## Finding the biaxial strain in the (001) plane at which ZrHf3O8 (I-42m) reaches a chosen volume per atom

In this exercise we ask at which biaxial strain in the (001) plane the volume per atom of ZrHf3O8 (I-42m) reaches 11.48 Å³, within 0.03 Å³. We answer the question with PBE calculations in VASP. The calculations in this exercise can only be run at the following settings: -1, 0, +1 and +2 %.

We begin with a run at 0 %, which gives 11.30 Å³. Our current result is too low, and we know that stretching a crystal usually gives it more volume. This tells us which side of the range to search, and the next run, with +1 %, gives 11.49 Å³. This result is within the tolerance, which completes the search.